We want the mean nearest-neighbour distance of W (bcc) to be 2.7262 Å, within 0.0006 Å. The question is which biaxial strain in the (110) plane gives this. Calculations with PBEsol in the unnamed plane-wave code answer it. Only the following settings can be computed: 0, +0.75, +1.5 and +2.25 %.

At 0 %, the first calculation gives 2.7307 Å.

Since the first run sits at the end of the range and gives a value that is too high, only one direction is open. We try +1.5 %. This gives 2.7219 Å.

A straight line through the last two runs reaches the target at about +0.77 %. The nearest setting available is +0.75 %. It gives 2.7259 Å.

This meets the target of 2.7262 Å within the tolerance. The search took three runs.